At what pressure does the volume per atom of InSi (I-4m2) equal 20.377 Å³ to within 0.030 Å³? This is determined by PBEsol calculations in GPAW 26.7.0. Only the settings 0, 0.5, 1, 1.5 and 2 GPa can be computed.

At 0 GPa the calculation yields 20.504 Å³. Present result: too high. Relevant relation: pressure lowers the volume per atom. Next setting: 0.5 GPa. Result at 0.5 GPa: 20.362 Å³.

With this result the target of 20.377 Å³ is reached within the tolerance, and the search stops. Linear interpolation between the runs places the exact value of 20.377 Å³ at about 0.447 GPa.